The task is to find the biaxial strain in the (110) plane at which the static permittivity of SrF2 (fluorite) reaches 8.1, within 0.1. Each run is a PBEsol calculation in Quantum ESPRESSO 7.5. Calculations can be performed at -1.2, 0, +1.2 and +2.4 % only.

The search starts at 0 %, where the result is 7.4. With one result too low and no direction known, the next run goes to −1.2 %. It gives 7.1. Drawing a straight line through the last two results puts the target near +2.8 %. The next run uses +2.4 % and gives 8.1. The target of 8.1 is met within the tolerance after three runs.